Density of K4TaInCl12 (R-3m) as a function of biaxial strain in the (0001) plane

Calculations with GPAW 26.7.0 at the PBEsol level are used to find the biaxial strain in the (0001) plane at which K4TaInCl12 (R-3m) has a density of 2.839 g/cm³ ± 0.010 g/cm³. Runs exist for -3, -1.5, 0, +1.5 and +3 % only. Other settings are not covered.

A first calculation at 0 % gives 2.891 g/cm³.

The current value is too high. Since stretching a crystal usually lowers its density, the next setting is +3 %, which gives 2.777 g/cm³.

A linear estimate based on the last two runs gives +1.4 %. The closest available setting is +1.5 %. It yields 2.835 g/cm³.

That lies within the tolerance, so no further runs are made.